This record follows a search through 11 crystals that contain cadmium for a minimum direct gap of 2.80 eV, within 0.10 eV. Each candidate is calculated in turn with PW91, using SIESTA. Before these calculations, all structures had been relaxed with PBEsol. The mean atomic mass of each candidate is already known and is listed below.

| candidate | structure | mean atomic mass (u) |
|---|---|---|
| Mg4CdO5 | I4/mmm | 28.96 |
| Cd5SeS4 | R3m | 76.93 |
| Cd4HgTe5 | R3m | 128.82 |
| Ga2CdTe4 | I-4 | 108.89 |
| Mg4CdS5 | I-4m2 | 36.99 |
| Cd4Hg4Te7Se | P3m1 | 139.01 |
| MgCd3Sn2O8 | Pm | 51.92 |
| Na3Li3CdBr8 | C2/m | 56.10 |
| Lu2CdS4 | spinel | 84.37 |
| Cd4SiGeO8 | P3m1 | 48.45 |
| MgCdSnO3 | P3m1 | 50.57 |

For crystals that contain cadmium, earlier results suggest that a higher mean atomic mass usually comes with a smaller minimum direct gap, and the search follows this.

First we calculate Cd4Hg4Te7Se, which gives 0.16 eV. Since the value falls short of the target, MgCd3Sn2O8 was taken next because of its lower mean atomic mass of 51.92 u. The result is 0.98 eV. Too low. Moving to a lower mean atomic mass, the search takes Mg4CdO5, at 28.96 u, which returns 2.87 eV. So this is the crystal that was looked for, and no further candidates need to be checked.